# Finding the biaxial strain in the (001) plane that gives CoAuSe2C2 (Pc) its wanted density

For CoAuSe2C2 (Pc), we search for the biaxial strain in the (001) plane that brings the density to 9.005 g/cm³, within 0.010 g/cm³. Each run uses PET-OMat-S in UPET 0.3.1. The available runs use -1.5, -1, -0.5 and 0 %, and nothing lies in between.

A first run at 0 % returns 8.866 g/cm³. The current result is too low. Since stretching a crystal usually lowers its density, the next run moves to -0.5 %, which gives 8.937 g/cm³. From a straight line through the last two points, the target lies at about -0.98 %. The nearest setting, -1 %, gives 9.011 g/cm³. The search ends here, since the result matches 9.005 g/cm³ within the tolerance.